You wanted to know what biaxial strain in the (010) plane brings the strain normal to the plane of Zr4Cu4HgGe (Cmmm) to −0.41 %, give or take 0.09 %. I ran PBEsol calculations in GPAW 26.7.0 to find out. I should mention that I'm limited to -1, -0.5, +0.5 and +1 %, and runs at any other setting aren't possible.

I started at −0.5 %, which gave 0.46 %.

So far the value had come out too high. As a crystal that is stretched in a plane usually gets thinner across it, the sensible next step was +1 %, and that run gave −0.88 %.

Going by a straight line through the two most recent runs, the target should lie near +0.47 %. I used the nearest available setting, +0.5 %, which gave −0.45 %.

That falls within the tolerance, so no further runs were needed.